A hunt through crystals that contain sulfur for a given band gap

Among 9 crystals that contain sulfur, we search for one with a band gap of 0.4 eV, within 0.1 eV, calculating each candidate in turn with LDA (VWN) in FLEUR. The structures come from an earlier relaxation with PBEsol.

The following table gives the known mean atomic mass of each candidate.

| candidate | mean atomic mass (u) |
|---|---|
| Mg6SeS5 (P3m1) | 32 |
| ZnS (wurtzite) | 49 |
| MgCd3Se2S2 (Cmm2) | 73 |
| LuS2 (P4/nmm) | 80 |
| Pb4Te3S (Pm-3m) | 155 |
| InTlS2 (R-3m) | 96 |
| Cd3HgSeS3 (P3m1) | 89 |
| MnReS4 (P2/m) | 62 |
| HfTiS4 (P2_1/m) | 59 |

Earlier data on crystals that contain sulfur suggest that the mean atomic mass and the band gap move apart: a higher mean atomic mass mostly comes with a smaller band gap. The choice of candidates follows this.

LuS2 goes first, with a band gap of 0.0 eV. Since the value lies below the target, we choose MnReS4 for its lower mean atomic mass, 62 u. Its result is 0.0 eV. Too low. We turn to ZnS, whose mean atomic mass is lower at 49 u, and obtain 2.1 eV. A linear estimate from the last two results points to a mean atomic mass near 60 u. The closest candidate left is HfTiS4, at 59 u, which yields 0.4 eV. With that, the search finds its crystal and ends.